Searching among crystals of space group Pmm2 for a given density

Which of 10 crystals of space group Pmm2 has a density of 12.223 g/cm³, within 0.300 g/cm³? The density is calculated for one candidate at a time with PBEsol in VASP.

Below, each candidate is listed with its mean atomic mass, which is known beforehand.

```
candidate      mean atomic mass (u)
Al5CoNi2Ru                     45.8
Ta3Nb3Pb2                     154.5
TaMoSnC                       101.9
Cd3AsP                         88.6
AlCd3Ir3As                    127.0
Mn2Ni4PdPt                     80.8
GaInAsP                        72.6
Be3CdTe3Se                     75.2
Mg2ZnCdHg2Te6                 116.1
Al5Cu2IrRu                     61.7
```

For crystals of space group Pmm2, earlier results suggest that the density is mostly higher where the mean atomic mass is higher. The choice of candidates follows this trend. Starting with Cd3AsP, the density comes out at 6.089 g/cm³. Too low, so AlCd3Ir3As is tried next, with a higher mean atomic mass of 127.0 u. Its result is 12.173 g/cm³. This crystal is the one that was looked for, so the search ends after two runs.